Locating the biaxial strain in the (0001) plane at which WS2 (P6_3/mmc) attains a prescribed volume per atom

The question here is at which biaxial strain in the (0001) plane the volume per atom of WS2 (P6_3/mmc) reaches 18.33 Å³, within 0.07 Å³, and calculations with r2SCAN+D3(BJ)-ATM in the unnamed code are used to answer it. At our disposal are runs at the settings -2.4, -1.2, 0, +1.2 and +2.4 % and at no others, and it is within this set that the answer has to be found.

The first run, at -2.4 %, gives 17.50 Å³.

It is known that stretching a crystal usually gives it more volume. With the current value too low, this fixes the side on which the search must continue, and the run with -1.2 % returned 17.85 Å³.

On a linear estimate based on the last two runs the target lies at roughly +0.4 %. Of the settings available, 0 % comes closest, and there the result is 18.20 Å³.

The last step went the right way but not far enough, so the next run goes further, to +1.2 %. It gives 18.55 Å³.

No available setting gives a result within the tolerance. The target 18.33 Å³ falls between the results for the neighbouring settings 0 % and +1.2 %, yet both remain too far from it. Of these, 0 % comes closest, at 18.20 Å³. Interpolating linearly between them, the target would be reached near +0.4 %.